Si (P6_3/mmc): setting the mean nearest-neighbour distance by means of the share of Si replaced by Ge

A search was made for the share of Si replaced by Ge at which the mean nearest-neighbour distance of Si (P6_3/mmc) equals 2.410 Å to within 0.007 Å, using PBE as implemented in GPAW. Only the settings 0, 25, 50, 75 and 100 % can be examined, as the runs are restricted to these values.

The search begins at 100 %, where the value is 2.492 Å. With the first run placed at one end of the range of settings and its result too high, the remaining candidates all lay on one side, and the following run, at 75 %, gave 2.451 Å.

A linear estimate based on the two most recent runs places the target near 50 %, so the next calculation is made at 50 %, the closest available setting. It yields 2.425 Å. From the last two runs, a linear estimate puts the target at roughly 36 %. The closest setting that can be used is 25 %, where the value is 2.389 Å. No available setting meets the target of 2.410 Å within the tolerance. It falls between the results of the adjacent settings 25 % and 50 %, of which 50 % comes closest with 2.425 Å. Linear interpolation between them places the target at roughly 40 %.

The complete series of runs, in the order in which it was carried out, is given in the following table.

```
share replaced (%)  mean nearest-neighbour distance (Å)
100                                               2.492
75                                                2.451
50                                                2.425
25                                                2.389
```